### Selecting a crystal by its Debye temperature from among crystals of space group Cm that contain antimony

We search 10 crystals of space group Cm that contain antimony for one whose Debye temperature equals 236.5 K within 6.0 K. Each candidate requires a calculation with PET-MAD-S 1.6+D3(BJ), carried out in UPET 0.3.1.

For each candidate, the volume per atom has already been calculated. These values are collected in the following table.

```
candidate,volume per atom (Å³)
Sb4TeSe5,28.1
Ga2In3Sb5,31.9
Bi2Sb2Te2Se3S,29.8
Sb2Te2Se,31.1
Ga4SbAs2P,23.2
Ga3In3Sb2N4,17.6
Al4SbAs2P,23.5
GaIn4Sb4P,31.2
AlGaIn2Sb4,31.4
In6SbAsP4,27.1
```

Earlier results for crystals of space group Cm that contain antimony show that those with a larger volume per atom mostly have a lower Debye temperature. This guides the choice of the next candidate. We begin with Bi2Sb2Te2Se3S, which gives 174.3 K. The value is below the target, which points to a smaller volume per atom. Accordingly, Al4SbAs2P (volume per atom 23.5 Å³) is calculated and gives 372.0 K. From the last two results, a linear estimate places the target near a volume per atom of 27.8 Å³. Sb4TeSe5, with 28.1 Å³, is the nearest candidate left and gives 203.8 K. The last two results indicate, by a linear estimate, a volume per atom of roughly 27.2 Å³. Among those left, In6SbAsP4 with 27.1 Å³ is nearest, and its result is 253.2 K. In total, four runs were carried out. Their results, like the rule used to choose candidates, indicate that the wanted crystal should have a volume per atom between 27.1 Å³ and 28.1 Å³. Since no untried candidate lies within these bounds, the search stops at this point. The nearest value obtained was 253.2 K, for In6SbAsP4.